Which of 8 crystals of space group P-3m1 that contain oxygen has a volume per atom of 12.5 Å³, within 0.2 Å³? I worked through them one at a time with PBE+D3(BJ) calculations in CP2K 2026.2. Here are the candidates with their known mean atomic mass:

| candidate | mean atomic mass (u) |
|---|---|
| AlGaIn2O4 | 48.79 |
| ZnH2O2 | 19.88 |
| CaH2O2 | 14.82 |
| Bi3Te2O | 149.69 |
| As2O3 | 39.57 |
| CdAu2GeO4 | 80.37 |
| Bi2O3 | 93.19 |
| Sb2O3 | 58.30 |

Among crystals of space group P-3m1 that contain oxygen, a higher mean atomic mass has mostly gone with a larger volume per atom in earlier results. I relied on that when picking candidates.

For CaH2O2, my first candidate, the volume per atom is 10.7 Å³. That is too low. The next candidate has a higher mean atomic mass. It is ZnH2O2, at 19.88 u, and it gives 8.2 Å³. That result for ZnH2O2 goes against the trend, so the mean atomic mass alone doesn't decide it. I continued from this point. To bring the value up, Sb2O3 is chosen for its higher mean atomic mass (58.30 u). Result: 14.5 Å³. The straight line through the last two points hits the target around a mean atomic mass of 46.10 u. AlGaIn2O4 is closest among the rest, with 48.79 u, and gives 12.5 Å³. So this crystal is the answer, after four runs.